For SiC (R3m), the goal is a mean nearest-neighbour distance of 1.9037 Å within 0.0004 Å, and the strain along [1-100] under uniaxial stress that gives it is sought through MACE-MPA-0 calculations in MACE. Runs are possible at -1, 0, +1 and +2 % only, so the answer has to be one of these settings.

The search begins at 0 %, with a result of 1.8999 Å.

With the value too low, the choice of the next setting follows from the fact that stretching a crystal usually moves its atoms apart. It is +1 %, with a result of 1.9028 Å.

That step was in the right direction yet too small. Going further, to +2 %, gives 1.9048 Å.

The search ends without a match. Settings +1 % and +2 % are neighbours and their results bracket 1.9037 Å, yet both fall outside the tolerance. Of the two, +1 % comes closest at 1.9028 Å. Linear interpolation puts the target at about +1.4 %.